For Si3Ge3N8 (P-6), the maximum gap near the Fermi level depends on the share of N replaced by O. Runs with PW91 in SIESTA 5.4.2 are used to find where it equals 2.66 eV, within 0.05 eV. A separate relaxation with PBEsol supplied the crystal structures. Only the settings 0, 4.17, 6.25 and 12.5 % can be computed.

The first run, at 12.5 %, gives 2.24 eV.

With the first run at the edge of the range and its value too low, one side of the range is closed. The next run is at 6.25 %. Its value is 2.65 eV. This lies within the tolerance. The search ends here.